Our question is at what biaxial strain in the (001) plane the density of RbRu4O8 (I4/m) reaches 6.297 g/cm³, allowing a tolerance of 0.020 g/cm³. To answer it, we run calculations with PET-OMAD-S in UPET. Only 0, +1.2, +2.4 and +3.6 % are available as settings for the runs, and any answer must be chosen from among them.

A first run at +2.4 % gives us 6.380 g/cm³. Because the current value is too high, we need to push it the other way. Here a basic physical fact helps: stretching a crystal usually lowers its density. Following it, we choose +3.6 % and obtain 6.289 g/cm³. The result lies within the tolerance, which means the search is finished. Reaching 6.297 g/cm³ took two runs. For a more precise answer, interpolation between the runs puts exactly 6.297 g/cm³ at about +3.49 %.